At which strain along [001] under uniaxial stress does the density of NbFePb2O6 (P4/mmm) reach 8.24 g/cm³, within 0.01 g/cm³? We answer this with calculations using SevenNet-0 in SevenNet. Runs can be done at -2, -1, 0, +1 and +2 %, and at no other setting.

We start at 0 %. The result is 8.20 g/cm³. At this point the result is too low. It is known that stretching a crystal usually lowers its density. Applying this, the next setting is -2 %, and the run gives 8.28 g/cm³. A straight line through the last two runs reaches the target at about -1.0 %. The nearest available setting is -1 %, and it gives 8.24 g/cm³. This result is within the tolerance, and the search ends after three runs.